Target: uniaxial stress of MnCo2Pb (Heusler) equal to −1.8 GPa within 0.2 GPa, varying strain along [001] under uniaxial stress. Method PBEsol, code Quantum ESPRESSO. The setting can only take the values -1.5, -0.75, +0.75 and +1.5 %.

A first run at −0.75 % yields −0.8 GPa.

The last value is too high, and more stretching needs more tensile stress. The next setting is therefore −1.5 %, with a result of −1.7 GPa. That is within the tolerance of the target, so the search stops here after two runs.